This search looks for a crystal with a density of 3.3 g/cm³, within 0.2 g/cm³, among 15 crystals of three elements. Each candidate is calculated separately with PBEsol as implemented in GPAW. The mean atomic mass of each candidate is already known and is listed below.

<table>
<tr><th>candidate</th><th>structure</th><th>mean atomic mass (u)</th></tr>
<tr><td>BaGa2As2</td><td>P2_1/c</td><td>85.3</td></tr>
<tr><td>TiNi2Sb</td><td>P6_3/mmc</td><td>71.8</td></tr>
<tr><td>TiCdAs2</td><td>R3m</td><td>77.5</td></tr>
<tr><td>TaSnS2</td><td>P6_3/mmc</td><td>90.9</td></tr>
<tr><td>YAl3Ag2</td><td>P6/mmm</td><td>64.3</td></tr>
<tr><td>TiSiC2</td><td>R3m</td><td>25.0</td></tr>
<tr><td>MgNb6In</td><td>Pm-3</td><td>87.1</td></tr>
<tr><td>TiMo3C4</td><td>P-6m2</td><td>48.0</td></tr>
<tr><td>GaAlSb2</td><td>P3m1</td><td>85.1</td></tr>
<tr><td>TiC3O8</td><td>C2</td><td>17.7</td></tr>
<tr><td>LuYCu2</td><td>Heusler</td><td>97.7</td></tr>
<tr><td>Si5SnC6</td><td>P31m</td><td>27.6</td></tr>
<tr><td>Al6Cu2Ru</td><td>Cmmm</td><td>43.3</td></tr>
<tr><td>NaBBr4</td><td>Cmcm</td><td>58.9</td></tr>
<tr><td>Ag3AsO4</td><td>P-43n</td><td>57.8</td></tr>
</table>

Within crystals of three elements, earlier results associate a higher mean atomic mass mostly with a higher density, which guides the choice.

The search begins with TiCdAs2, which gives 5.2 g/cm³.

As the result lies above the target, TiMo3C4 is chosen next for its lower mean atomic mass of 48.0 u. It yields 7.7 g/cm³.

Against the rule of thumb, TiMo3C4 lies further from the target than the previous candidate. The mean atomic mass is therefore not the only factor, and the search goes on. With the value too high, the next choice is TiC3O8, whose mean atomic mass of 17.7 u is lower. The calculation gives 3.3 g/cm³.

This lies within the tolerance, which identifies this crystal as the one sought.